The aim is to find the biaxial strain in the (010) plane at which FeCoB2 (Pmn2_1) has a volume per atom of 7.84 Å³, to within 0.01 Å³. Runs are made with PBE in the unnamed code. Possible runs are restricted to the settings -1.5, -1, -0.5 and 0 %.

Starting at 0 %, the value comes out as 7.87 Å³. Current value: too high. Because stretching a crystal usually gives it more volume, the search moves toward −1 %. Result: 7.80 Å³. From the last two results, a straight line meets the target at roughly −0.43 %. The run at −0.5 %, the closest available, gives 7.83 Å³. Since this lies within the tolerance, the setting is accepted and the search ends.